## Finding a crystal of the desired shear modulus among crystals that contain aluminium

The question was which of 12 crystals that contain aluminium had a shear modulus of 108.3 GPa, within 3.0 GPa. The shear modulus was calculated with PBEsol in the unnamed code, one candidate at a time. Values of the volume per atom, known for each candidate from earlier work, are given in the table below.

| candidate | structure | volume per atom (Å³) |
|---|---|---|
| AlGa3O6 | Cm | 10.2 |
| AlGaP2S8 | C2 | 21.7 |
| Al2In2BiP3 | Amm2 | 25.4 |
| Sc3Al2BN6 | C2/m | 10.4 |
| Lu2ScAlO6 | P-6m2 | 12.1 |
| AlGaIn2Cd2O8 | R3m | 12.5 |
| Al2Ga2GeSb2Te | C2 | 27.7 |
| AlGaBiAs | P3m1 | 27.1 |
| La2Al3In | Pmm2 | 24.3 |
| Ta2Al3Ir | P6_3/mmc | 15.1 |
| Al2In2SbAsP2 | Pmm2 | 25.4 |
| AlGaO3 | R3 | 9.5 |

Earlier results for crystals that contain aluminium had shown that those with a larger volume per atom mostly had a lower shear modulus, and this guided the choice. Starting with AlGaP2S8, the calculation gave 16.9 GPa. Too low a value led to AlGaO3, whose volume per atom of 9.5 Å³ was smaller. The calculation gave 108.5 GPa. It was thus the crystal that had been looked for, with a result matching the target of 108.3 GPa.